Finding the biaxial strain in the (001) plane that gives Si2GeSnO8 (Pm) the wanted band gap

This memo tracks a search on Si2GeSnO8 (Pm). The biaxial strain in the (001) plane is varied until the band gap is 2.133 eV within 0.020 eV. All runs use PBEsol in the unnamed code. We can run at -1.5, -0.75, 0, +0.75 and +1.5 % and at no other setting.

First run, at 0 %: 2.302 eV. Above target. We try -1.5 % to learn which way to move. It gives 2.513 eV. The last two points, joined by a straight line, hit the target near +1.20 %. Next run: +1.5 %. Result: 2.123 eV. This falls within the tolerance, and the search is done.

The runs above are summarized in the table below, oldest first.

| strain (%) | band gap (eV) |
|---|---|
| 0 | 2.302 |
| -1.5 | 2.513 |
| 1.5 | 2.123 |